This search covers 10 gold-doped crystals that contain silver. The aim is a substitution energy of -0.23 eV, within 0.02 eV, calculated with PET-OMat-S in UPET 0.3.1, one crystal after another. The changes in volume per atom of the candidates come from earlier calculations and are listed below.

```json
[
  {"candidate": "AlAg", "crystal structure": "R-3m", "defect": "Au-doped, cell of 32 atoms", "change in volume (%)": -0.1},
  {"candidate": "ZnAg2", "crystal structure": "I4/mmm", "defect": "Au-doped, cell of 27 atoms", "change in volume (%)": 0.9},
  {"candidate": "MgAg", "crystal structure": "P4/mmm", "defect": "Au-doped, +1.5% biaxial strain in the (001) plane, cell of 32 atoms", "change in volume (%)": -0.2},
  {"candidate": "Mg6InAg", "crystal structure": "P4/mmm", "defect": "Au-doped, cell of 32 atoms", "change in volume (%)": -1.6},
  {"candidate": "Na3In2Ag", "crystal structure": "Fd-3m", "defect": "Au-doped, cell of 24 atoms", "change in volume (%)": -0.9},
  {"candidate": "Ag", "crystal structure": "fcc", "defect": "Au-doped, cell of 27 atoms", "change in volume (%)": 0.0},
  {"candidate": "InAg", "crystal structure": "WC type", "defect": "Au-doped, cell of 36 atoms", "change in volume (%)": 0.0},
  {"candidate": "TiAg", "crystal structure": "P4/nmm", "defect": "Au-doped, cell of 32 atoms", "change in volume (%)": 0.0},
  {"candidate": "SmCu4Ag", "crystal structure": "F-43m", "defect": "Au-doped, cell of 24 atoms", "change in volume (%)": -0.2},
  {"candidate": "Al2CuAg", "crystal structure": "P4mm", "defect": "Au-doped, cell of 32 atoms", "change in volume (%)": -0.1}
]
```

Earlier results for gold-doped crystals that contain silver show that those with a larger change in volume per atom mostly have a higher substitution energy. This guides the choice of candidates.

First candidate: Au-doped Mg6InAg. Its substitution energy comes out at -0.78 eV.

We need a higher value and turn to Au-doped Ag, with a larger change in volume per atom of 0.0 %. It returns -0.23 eV.

This is the crystal we want, and the search ends.